The pressure at which AlH3 (R-3c) reaches a target minimum direct gap

For AlH3 (R-3c), we search for the pressure that gives a minimum direct gap of 5.203 eV, within 0.060 eV, using PBE0 as implemented in PySCF 2.15.1. A relaxation with PBEsol provides the crystal structures used here. We compute this quantity only at 0, 5, 10, 15 and 20 GPa.

At 0 GPa, the calculation yields 4.573 eV. The search starts at one end of the range, where the value turns out too low. The remaining settings all lie on one side, and the run with 5 GPa returns 5.199 eV. With this value inside the tolerance around the target of 5.203 eV, the search concludes.